**Crystals that contain vanadium screened for a given degree of spin polarisation near the Fermi level**

Among 10 crystals that contain vanadium, we looked for a crystal with a degree of spin polarisation near the Fermi level of 77.2 %, within 3.0 %. Each candidate was calculated separately with LDA in GPAW.

The mean atomic mass of each candidate was already known and is listed below.

<table>
<tr><th>candidate</th><th>mean atomic mass (u)</th></tr>
<tr><td>VNiSi (half-Heusler)</td><td>45.91</td></tr>
<tr><td>VSe2 (P6_3/mmc)</td><td>69.63</td></tr>
<tr><td>VO2 (fluorite)</td><td>27.65</td></tr>
<tr><td>VMnO4 (Cmmm)</td><td>28.31</td></tr>
<tr><td>Hf3VN4 (P4/mmm)</td><td>80.31</td></tr>
<tr><td>VWO5 (Amm2)</td><td>44.97</td></tr>
<tr><td>VCu2BrN2 (P-6m2)</td><td>47.66</td></tr>
<tr><td>VGaPt2 (Heusler)</td><td>127.71</td></tr>
<tr><td>VFeO4 (Cmmm)</td><td>28.46</td></tr>
<tr><td>BaMgVO4 (I4mm)</td><td>39.51</td></tr>
</table>

The choice of the next candidate followed earlier results for crystals that contain vanadium, in which a higher mean atomic mass was mostly accompanied by a lower degree of spin polarisation near the Fermi level.

The calculation for the first candidate, VWO5, gave 59.6 %. Since the value was too low, the next candidate had a lower mean atomic mass. This was VO2, with a mean atomic mass of 27.65 u, and it gave 100.0 %. A linear estimate from the last two results placed the target near a mean atomic mass of 37.42 u. The closest remaining candidate was BaMgVO4 (39.51 u), which gave 76.7 %. This was the crystal in question, found after three runs.